# CuBr (zinc blende): finding the share of Br replaced by I that gives a chosen lattice parameter a

Which share of Br replaced by I puts the lattice parameter a of CuBr (zinc blende) at 5.84 Å, within 0.02 Å? Calculations with PBEsol in SIESTA 5.4.2 settle it. Runs are only available at 0, 25, 50, 75 and 100 %.

Starting at 75 %: 5.93 Å. That is too high, and one run doesn't tell which way to go, so I tried 100 %: 6.02 Å.

Drawing a straight line through the last two results gives about 50 %. At 50 %, the closest setting, the result is 5.84 Å. Close enough to 5.84 Å, so that ends the search after three runs.